Finding the biaxial strain in the (100) plane that gives Ba2Tl2CuO6 (I4/mmm) a target volume per atom

This workflow looks for the biaxial strain in the (100) plane that brings the volume per atom of Ba2Tl2CuO6 (I4/mmm) to 15.9 Å³, with a tolerance of 0.1 Å³. The calculations use PET-OMAD-S in UPET 0.3.1. No run can be made at settings other than -1.5, 0, +1.5 and +3 %.

Starting at 0 %, the calculation returns 15.6 Å³. Because stretching a crystal usually gives it more volume, and the value so far is too low, the workflow moves to +1.5 %. This run gives 15.9 Å³. This result is within the tolerance, so the search ends here.